Using SIESTA 5.4.2 with PBE, I determine at which biaxial strain in the (0001) plane the volume per atom of Mg4Zn3O7 (R3m) is 10.025 Å³, to within 0.010 Å³. My calculations are restricted to the settings -0.5, 0, +0.5 and +1 %, so I cannot evaluate any value in between.

At 0 %, the first calculation yields 9.884 Å³. The last run left the value too low. Given that stretching a crystal usually gives it more volume, the next setting should be +0.5 %. With it I get 9.956 Å³. A straight line through the last two runs reaches the target at about +0.98 %. The nearest available setting is +1 %, which gives 10.028 Å³. That meets the target of 10.025 Å³ within the tolerance, and the search ends after three runs.

Below, the runs described in this protocol are given in the order in which I made them.

| strain (%) | volume per atom (Å³) |
|---|---|
| 0 | 9.884 |
| 0.5 | 9.956 |
| 1 | 10.028 |